### Finding the biaxial strain in the (001) plane that gives TiSi (rock salt) a set maximum zone-centre phonon frequency without LO shift

At which biaxial strain in the (001) plane would the maximum zone-centre phonon frequency without LO shift of TiSi (rock salt) come to 422 cm⁻¹, within 2 cm⁻¹? We answered this with r2SCAN runs in the unnamed plane-wave code. The available runs covered -1.5, -1, -0.5 and 0 % and no other settings.

The search began at -0.5 %, with a result of 408 cm⁻¹. The value was below the target, and the direction was not yet known, so we tried -1.5 % next. This gave 426 cm⁻¹.

With the target between the values at -1.5 % and -0.5 %, the next choice was -1 %. This gave 417 cm⁻¹. No available setting reached the target of 422 cm⁻¹ within the tolerance. It lay between the results for the neighbouring settings -1.5 % and -1 %, of which -1.5 % was closer at 426 cm⁻¹. Drawing a straight line between the two gave about -1.28 %.